Among 11 crystals of space group Pm-3m, one with a density of 6.4 g/cm³ ± 0.6 g/cm³ is to be found. LDA calculations in the unnamed code are made for one candidate at a time. The mean atomic mass is already known for each candidate and is listed below.

| candidate | mean atomic mass (u) |
|---|---|
| Ge | 73 |
| B | 11 |
| In | 115 |
| F | 19 |
| Mg | 24 |
| Si | 28 |
| W | 184 |
| Pb | 207 |
| S | 32 |
| Sc | 45 |
| Ir | 192 |

Earlier results for crystals of space group Pm-3m show that those with a higher mean atomic mass mostly have a higher density. This was used to guide the choice of candidates.

1. The first candidate is F, for which 3.5 g/cm³ is obtained.
2. Too low a value is found, so the search moves to a higher mean atomic mass. For Sc, with 45 u, 3.2 g/cm³ is obtained.
3. The rule of thumb is not followed by Sc, whose result lies further from the target. Other factors than the mean atomic mass must play a part, and the search is continued. With the result below the target, Ge is calculated next, as its mean atomic mass of 73 u is higher. This yields 6.5 g/cm³.

The target of 6.4 g/cm³ is met within the tolerance, so this crystal is the one that was looked for.